## Picking out one of the crystals that contain tantalum by its band gap

Using VASP with PBEsol, I went through 11 crystals that contain tantalum one at a time to find one with a band gap of 2.6 eV, within 0.1 eV.

Here is the formation energy for each candidate, taken from earlier calculations.

| candidate | formation energy (eV/atom) |
|---|---|
| TaSO (Cmmm) | -1.750 |
| ZrHfTa2Si4 (Pm) | -0.718 |
| Rb2KTa3B2O12 (Amm2) | -2.709 |
| Ta2SnPbS4 (P-6m2) | -0.936 |
| TaNb3Rh12 (Im-3m) | -0.565 |
| TiTaSi2 (Immm) | -0.477 |
| TaNbO5 (Cmcm) | -2.689 |
| Ba2LaTaO6 (C2/m) | -3.181 |
| TaInO4 (Cmmm) | -2.396 |
| TaRuSb (half-Heusler) | -0.363 |
| ScTaSn2O6 (Pmm2) | -2.401 |

Past results on crystals that contain tantalum point one way. A higher formation energy usually comes with a smaller band gap, and that helps decide what to try. The first run is for TaNbO5: 1.3 eV. That's too low, so next is a crystal with a lower formation energy: Ba2LaTaO6, at -3.181 eV/atom. It gives 3.6 eV. A straight line through the last two results puts the target at a formation energy of about -2.967 eV/atom. Among the remaining candidates, Rb2KTa3B2O12 comes nearest, at -2.709 eV/atom. It gives 2.6 eV. So this crystal is the one, and no further candidates need checking.